**Search over biaxial strain in the (10-10) plane for a target density in ZnCd2Te2Se (P3m1)**

This record follows a search for the biaxial strain in the (10-10) plane that brings the density of ZnCd2Te2Se (P3m1) to 5.709 g/cm³, within 0.009 g/cm³. All runs used PBEsol in GPAW 26.7.0. Keep in mind that runs exist for -1.6, -0.8, 0, +0.8 and +1.6 % only.

The search begins with a run at 0 %. The result is 5.794 g/cm³. The value so far is too high. Since stretching a crystal usually lowers its density, the next run moves to +0.8 %, which gives 5.748 g/cm³. A linear estimate from the last two runs puts the target near +1.48 %. We use the closest available setting, +1.6 %, and get 5.704 g/cm³. Since this is within the tolerance, the search is complete.